## Locating the biaxial strain in the (001) plane at which SiGe (Pmma) attains a given maximum zone-centre phonon frequency without LO shift

We seek the biaxial strain in the (001) plane at which the maximum zone-centre phonon frequency without LO shift of SiGe (Pmma) equals 474.0 cm⁻¹ to within 0.7 cm⁻¹. The calculations use PBE as implemented in VASP. Runs are limited to -1, -0.5, 0, +0.5 and +1 %, and no intermediate settings are available.

The first run, at -0.5 %, gives 470.7 cm⁻¹. This is too low, and a single run does not show which way to go, so a second run is made at +0.5 %. It gives 463.4 cm⁻¹. A linear estimate from the last two results places the target near -0.95 %. We therefore run at -1 %, the closest available setting, and obtain 474.1 cm⁻¹. The target value is thus reached within the tolerance, and the search ends at this point.